# Search over biaxial strain in the (010) plane for a target density of AlAuS2 (P4/mmm)

This search looked for the biaxial strain in the (010) plane that brought the density of AlAuS2 (P4/mmm) to 6.797 g/cm³, within 0.007 g/cm³, using rev-vdW-DF2 calculations in VASP 6.6.1. The calculations could be set up only at the following settings: -1, -0.5, 0, +0.5 and +1 %.

The starting point was 0 %, where the value came out as 6.836 g/cm³. The value so far was too high. Since stretching a crystal usually lowers its density, the next run used +1 %, which gave 6.769 g/cm³.

From the last two runs, a linear estimate placed the target near +0.58 %. The closest setting that could be used was +0.5 %, where the value was 6.802 g/cm³. The result matched the target of 6.797 g/cm³ within the tolerance, and no further runs were made.